# Screening crystals of three elements for a chosen elastic constant C44

Aim of this series: pick out, from 12 crystals of three elements, a crystal with an elastic constant C44 of 85 GPa within 4 GPa, calculating one candidate at a time with PBE in VASP. Known from previous calculations, the volume per atom of the candidates was as follows.

```
candidate  structure  volume per atom (Å³)
Cs3NbO8        I-42m                  20.1
NbCu3S4        P-43m                  21.3
NbAlCo2       P4/mmm                  12.8
Ni2CuSn      Heusler                  13.4
CsLi3O2        P-3m1                  22.4
Al4P3N           R3m                  18.1
Ca3AsN         Pm-3m                  21.7
Hg5Te3Se2      I-4m2                  34.4
TiWO4          I-4m2                  11.3
TiAlN2         P-4m2                  11.5
Al3SbAs2       I-4m2                  25.7
SrInN       P4_2/mmc                  22.7
```

For crystals of three elements, earlier results showed volume per atom and elastic constant C44 moving in opposite directions: where the volume per atom was larger, the elastic constant C44 was mostly lower. The candidates were chosen accordingly.

The first crystal calculated was Cs3NbO8, with a result of 8 GPa.

Too low, so a crystal with a smaller volume per atom was taken next: TiAlN2 (volume per atom 11.5 Å³). It gave 98 GPa.

From a straight line through the last two points, the target lay at a volume per atom of about 12.7 Å³. NbAlCo2, at 12.8 Å³, was the closest match left, and it gave 115 GPa.

For NbAlCo2, the result moved away from the target, against the expected trend. The volume per atom alone did not settle it. The search was continued. Result too high. Moved to a larger volume per atom with Al4P3N (18.1 Å³): 42 GPa.

Linear estimate from the last two results: target at a volume per atom of about 15.0 Å³. Closest remaining candidate was Ni2CuSn (13.4 Å³). Result: 86 GPa.

Its result lay within the tolerance, so this was the crystal looked for. The search ended after five runs.